We determine the share of S replaced by O at which the formation energy of NaBiS2 (I4_1/amd) reaches −0.9410 eV/atom within 0.0300 eV/atom, using PBE calculations in SIESTA 5.4.2. Calculations are available only at the following settings: 0, 25, 50, 75 and 100 %.

Starting at 75 %, the calculation returns −1.1364 eV/atom. Too low. To determine the trend, a second run is made at 50 %, yielding −0.9537 eV/atom. Result: 50 %, giving −0.9537 eV/atom (target −0.9410 eV/atom). Total: two runs.